Looking for the biaxial strain in the (0001) plane that gives MoSe2 (P6_3/mmc) a strain normal to the plane of 0.6 % (within 0.1 %). Using PET-MAD-S 1.6+D3(BJ) in UPET. Settings are limited to -1.6, -0.8, +0.8 and +1.6 %. Other values cannot be run.

Initial setting +0.8 %. Got -0.4 %.

Value too low at this point. A crystal that is stretched in a plane usually gets thinner across it, so we try -0.8 % next. The run gives 0.3 %.

A line through the last two points hits the target near -1.49 %. Closest option is -1.6 %. Got 0.6 %.

This meets the target of 0.6 %. Done after three runs.